## Finding the biaxial strain in the (0001) plane that gives ScNbSe4 (P-6m2) a target mean nearest-neighbour distance

A mean nearest-neighbour distance of 2.6300 Å, within 0.0010 Å, is targeted for ScNbSe4 (P-6m2) by varying the biaxial strain in the (0001) plane. All runs were made in GPAW with PBE+D3(BJ). The available settings are limited to -2.4, -1.2, 0, +1.2 and +2.4 %.

A first calculation was made at 0 %, giving 2.6440 Å.

The value so far is too high. Since stretching a crystal usually moves its atoms apart, the next run uses -2.4 %, which gives 2.6303 Å.

The target of 2.6300 Å is thus met within tolerance, and the search stops here.